The question considered here is the biaxial strain in the (0001) plane at which Zn2NCl (R3m) attains an in-plane stress of 1.886 GPa, with a tolerance of 0.400 GPa. Calculations with PBE+D3, carried out in CP2K, are used to answer it. Calculations are available only at -2, -1, +1 and +2 %.

Initially, a run is made at +2 %. It returns 3.583 GPa.
Because more stretching needs more tensile stress, a value that is too high points to +1 % as the next setting. This run gives 1.872 GPa.
With this result inside the tolerance, the search is complete after two runs.